At what biaxial strain in the (001) plane does Si2Ge (Imm2) have a density of 3.536 g/cm³, within 0.007 g/cm³? Calculations with LDA in CP2K answer this. Calculations are available only at the following settings: -0.8, 0, +0.8 and +1.6 %.

The search begins at +0.8 %, with a result of 3.488 g/cm³. So far the result is too low, and stretching a crystal usually lowers its density. The search therefore moves to 0 %, which gives 3.523 g/cm³.

The direction was right but the step too small. At -0.8 %, further on, the result is 3.559 g/cm³. Between -0.8 % and 0 %, which are neighbours among the available settings, the result passes through 3.536 g/cm³, yet neither run lands within the tolerance. The search ends with 0 % as the closest, at 3.523 g/cm³. Interpolating linearly gives about -0.29 %.